# Target shear modulus in crystals that contain molybdenum

Target: a shear modulus of 97 GPa, within 3 GPa. Candidates: 9 crystals that contain molybdenum. Method: PET-OMAD-S in UPET 0.3.1, one candidate at a time. Below is the volume per atom for each candidate. These values come from earlier calculations.

| candidate | structure | volume per atom (Å³) |
|---|---|---|
| CrRe2MoO12 | I4/mmm | 12.86 |
| MoSi2 | P6_222 | 13.22 |
| VMoC2 | P-3m1 | 9.61 |
| HfMoC | P3m1 | 13.77 |
| TiMoSi | Fmmm | 14.52 |
| Re6WMo | P-6m2 | 14.85 |
| Zn3MoN4 | P2_1 | 12.30 |
| HfMo2CN2 | P3m1 | 10.52 |
| NbVMo2 | F-43m | 15.21 |

The search relies on a rule for crystals that contain molybdenum. From earlier results, those with a larger volume per atom mostly show a lower shear modulus.

Candidate 1 is NbVMo2, with a result of 59 GPa.

This falls short. The next candidate, HfMoC, has a smaller volume per atom of 13.77 Å³. Its result is 77 GPa.

A straight line through the last two results points to a volume per atom of about 12.17 Å³. So Zn3MoN4, with 12.30 Å³, is next. This gives 50 GPa.

Against the rule of thumb, Zn3MoN4 moved away from the target. Other factors than volume per atom matter too. We go on. Since the result is too low, the next candidate should have a smaller volume per atom. We take HfMo2CN2 (10.52 Å³) and get 99 GPa.

Result: HfMo2CN2, with 99 GPa. This meets the target of 97 GPa.